Which of 9 crystals of space group I4mm has a formation energy of -1.888 eV/atom, within 0.080 eV/atom? We calculate the formation energy with PBEsol in SIESTA, one candidate at a time. The mean atomic mass of every candidate is already known:

```
candidate    mean atomic mass (u)
AlWMo                       102.3
AlIn6As2P5                   72.9
YSc3AlN5                     32.1
Hf2Ti2NbN5                   61.6
Sr2Mn2ZnBi3                 122.2
Y2Sc4InN7                    40.8
TiAlCo                       44.6
CuAg2Mo2                     94.2
SnPb4Se2S3                  120.2
```

Earlier results for crystals of space group I4mm show a trend: the mean atomic masses and formation energies mostly rise together. This trend steers the choice of the next candidate. The first calculation treats AlIn6As2P5 and yields -0.061 eV/atom. The value is too high. Next comes YSc3AlN5, with a lower mean atomic mass of 32.1 u, and it gives -2.031 eV/atom. A linear estimate points to a mean atomic mass of roughly 35.1 u. The closest remaining candidate is Y2Sc4InN7, with 40.8 u. It yields -1.884 eV/atom. That is within the tolerance, so this crystal is the one sought. The search stops here.